**Locating a required band gap among crystals that contain gallium**

This search aims to identify, among 10 crystals that contain gallium, one whose band gap equals 7.2 eV within 0.2 eV. The band gap of each candidate is computed individually with DD-RSH-CAM in VASP 6.6.1. All calculations used structures that had previously been relaxed with r2SCAN.

The mean atomic mass is already known for each candidate and is listed in the following table.

| candidate | mean atomic mass (u) |
|---|---|
| AlGaO3 (R3c) | 28.9 |
| GaP (zinc blende) | 50.3 |
| GaN (wurtzite) | 41.9 |
| GaInP2 (P-4m2) | 61.6 |
| MgAlGaO4 (Cm) | 26.4 |
| AgGaS2 (P3m1) | 60.4 |
| AlGaAg2S4 (I-4) | 55.1 |
| Al2GaAsP2 (Imm2) | 43.4 |
| MgGa2O4 (R3m) | 32.5 |
| AlGa3P4 (Amm2) | 45.0 |

Earlier results for crystals that contain gallium show that those with a higher mean atomic mass mostly have a smaller band gap. This guides the choice of candidates.

The first calculation concerns MgGa2O4. Its band gap comes out at 6.1 eV. Because the result lies below the target, the choice falls on a crystal with a lower mean atomic mass, namely MgAlGaO4 (26.4 u). The calculated value is 7.2 eV. With this result inside the tolerance, the search identifies this crystal as the one sought.